We determine the biaxial strain in the (10-10) plane at which the minimum optical phonon frequency of ZnGeN2 (R-3m) reaches 103.6 cm⁻¹ within 3.0 cm⁻¹, using PET-OMAD-S calculations in UPET. Calculations are available only at the following settings: 0, +0.5, +1 and +1.5 %.

Starting at +1 %, the calculation returns 71.2 cm⁻¹. Since the value is too low and its dependence on the setting is unknown, a second point at 0 % is calculated: 102.6 cm⁻¹. This meets the target of 103.6 cm⁻¹ within tolerance, and the search stops.